**Search among crystals that contain hafnium for a target density of states near the Fermi level**

A density of states near the Fermi level of 0.748 states/eV per atom, to within 0.030 states/eV per atom, is the aim of a search among 11 crystals that contain hafnium. Candidates are calculated one at a time with rSCAN in GPAW 26.7.0. For each candidate, the mean nearest-neighbour distance from earlier calculations is shown in the table.

| candidate | structure | mean nearest-neighbour distance (Å) |
|---|---|---|
| ZrHf | WC type | 3.15 |
| HfOs | CsCl type | 2.81 |
| HfNi2 | cubic Laves | 2.57 |
| HfTaC2 | R-3m | 2.26 |
| HfInCu2 | Heusler | 2.75 |
| Hf2TiC3 | I4/mmm | 2.22 |
| HfC2 | P6/mmm | 2.06 |
| Hf2TaC3 | I4/mmm | 2.25 |
| HfH2 | fluorite | 2.04 |
| LuHf | WC type | 3.24 |
| HfB2 | P6/mmm | 2.04 |

Among crystals that contain hafnium, a higher density of states near the Fermi level is mostly seen where the mean nearest-neighbour distance is larger, according to earlier results. This guides the selection.

1. For HfB2, taken first, the density of states near the Fermi level is found to be 0.097 states/eV per atom.
2. Too low a value is obtained, so the search moves to a larger mean nearest-neighbour distance. For HfOs, with 2.81 Å, the result is 0.124 states/eV per atom.
3. This is too low, so a crystal with a larger mean nearest-neighbour distance is taken next: LuHf, with 3.24 Å. It gives 1.141 states/eV per atom.
4. With a straight line through the last two results, the target is placed at a mean nearest-neighbour distance of about 3.07 Å. Of the candidates left, ZrHf is nearest, at 3.15 Å, and the result is 0.759 states/eV per atom.

The target value of 0.748 states/eV per atom is reached with this crystal, after four runs in total.